We searched for the biaxial strain in the (001) plane at which NiPtRu2Ge4 (Pm) had a volume per atom of 14.625 Å³, allowing a deviation of 0.020 Å³. All runs used MACE-MPA-0+D3(BJ) in MACE 0.3.16. We restricted ourselves to -0.8, 0, +0.8 and +1.6 %, because no calculations could be carried out at any other setting.

We started at +1.6 % and got 14.963 Å³.

At this point the value was too high. We knew that stretching a crystal usually gives it more volume, so we chose +0.8 % as the next setting, on the side that this pointed to. It gave 14.849 Å³.

A straight line through the last two runs reached the target at about -0.77 %. The nearest setting available was -0.8 %, which gave 14.625 Å³.

That was close enough, and the search ended here.

Here are all of the runs from this walkthrough, listed in the order they were made.

| strain (%) | volume per atom (Å³) |
|---|---|
| 1.6 | 14.963 |
| 0.8 | 14.849 |
| -0.8 | 14.625 |